This brief records a search among 12 crystals that contain aluminium for an effective hole mass of 2.111 mₑ (tolerance 0.060 mₑ). Each candidate is calculated in turn with GPAW at the PBE level. Previous calculations give the following band gaps for the candidates.

<table>
<tr><th>candidate</th><th>structure</th><th>band gap (eV)</th></tr>
<tr><td>Al2SbAs</td><td>Pmc2_1</td><td>0.879</td></tr>
<tr><td>Al5Sb2P3</td><td>C2</td><td>1.264</td></tr>
<tr><td>Al3AsP2</td><td>Imm2</td><td>1.499</td></tr>
<tr><td>LiZnAlF6</td><td>P312</td><td>5.556</td></tr>
<tr><td>AlGaInAs3</td><td>Imm2</td><td>0.297</td></tr>
<tr><td>Al4SbAs3</td><td>P-43m</td><td>0.751</td></tr>
<tr><td>AlGaCu2Te4</td><td>I-4</td><td>0.530</td></tr>
<tr><td>Sc2Al3InN6</td><td>P1</td><td>2.711</td></tr>
<tr><td>LaYAl2O6</td><td>I-42m</td><td>3.682</td></tr>
<tr><td>Al3InN4</td><td>Pm</td><td>2.007</td></tr>
<tr><td>Al5InAs3P3</td><td>Cm</td><td>1.507</td></tr>
<tr><td>AlInO3</td><td>R-3c</td><td>2.027</td></tr>
</table>

In earlier results for crystals that contain aluminium, the band gap and the effective hole mass mostly rise together, so that a larger band gap tends to accompany a larger effective hole mass. This informs the choice of candidate.

1. Al3AsP2 is calculated first. Its effective hole mass is 0.308 mₑ.
2. The result is too low, so a crystal with a larger band gap is taken next: LiZnAlF6, with a band gap of 5.556 eV. It gives 2.081 mₑ.

After two runs, LiZnAlF6 is found to meet the target of 2.111 mₑ, with 2.081 mₑ.